Target change in volume per atom among point defects in crystals that contain tungsten

Target: change in volume per atom of -4.1 % (tolerance 0.1 %). Candidates: 14 point defects in crystals that contain tungsten. Method: rev-vdW-DF2, VASP, one candidate per run.

Values of the distance to the site's neighbours, known from earlier calculations, are:

\begin{tabular}{lrrr}
\hline
candidate & crystal structure & defect & mean distance to neighbours (Å) \\
\hline
WMoTe3Se & P3m1 & 16.7\% As & 2.53 \\
W4SeS7 & P3m1 & As-doped, cell of 36 atoms & 2.55 \\
WMoTe3S & P3m1 & Se-doped, cell of 24 atoms & 2.54 \\
TiWMoS6 & P3m1 & 4.17\% As & 2.55 \\
WMoTe4 & P-6m2 & Ta-doped, −1.5\% biaxial strain in the (0001) plane, cell of 24 atoms & 2.76 \\
W4TeSe6S & P3m1 & I-doped, cell of 48 atoms & 2.77 \\
W4Se5S3 & P3m1 & As-doped, cell of 36 atoms & 2.55 \\
W3MoTe4S4 & P3m1 & 8.33\% Bi & 2.89 \\
W2Te3S & P3m1 & Sb-doped, cell of 24 atoms & 2.75 \\
W4Te5S3 & Cm & 20\% Sb & 2.80 \\
W2Mo2Te3S5 & P3m1 & Bi-doped, cell of 36 atoms & 2.93 \\
WMoTe2S2 & P3m1 & V-doped, cell of 24 atoms & 2.53 \\
W3MoTe6S2 & Pm & 8.33\% Cl & 2.70 \\
WSnSe4 & P-6m2 & 6.25\% Sb & 2.81 \\
\hline
\end{tabular}

Among point defects in crystals that contain tungsten, a larger distance to the site's neighbours has mostly gone with a larger change in volume per atom in earlier results, and the search uses this.

Candidate 1: TiWMoS6 with 4.17% As, result -0.4 %. This is too high, so a crystal with a smaller distance to the site's neighbours is next: WMoTe3Se with 16.7% As, with 2.53 Å. It gives -4.1 %. This is the crystal being searched for, and the search ends.